Question: at which biaxial strain in the (001) plane does the minimum direct gap of Ba2NbInO6 (P4/mmm) reach 1.74 eV, within 0.01 eV? Answered by calculations with r2SCAN in VASP. The geometries used here come from a relaxation with PBEsol. The admissible settings are 0, +1, +2 and +3 %, and no others.

Starting at 0 %: 1.76 eV. Since the first run already sat at an end of the range and came out too high, every remaining candidate lies on one side of it. Next: +2 %. Result: 1.66 eV. Between 0 % and +2 % the result crosses the target. Run at +1 %: 1.71 eV. Search ended without a match. Adjacent settings 0 % and +1 % bracket 1.74 eV, yet neither is within the tolerance. The nearer result is that of 0 %, 1.76 eV. By linear interpolation, the target would be reached at about +0.4 %.